To find the pressure for which the lattice parameter a of TiRuBi2O6 (R-3m) is 5.46 Å (within 0.01 Å), I ran a series of r2SCAN calculations in VASP. Only 0, 1.5, 3, 4.5 and 6 GPa can be used as settings.

Starting at 0 GPa, I obtain 5.48 Å.

I found the value to be too high. As pressure usually shortens the lattice parameters, the next setting to try was 1.5 GPa, and it gave 5.46 Å.

This falls within the tolerance, which ends the search after two runs.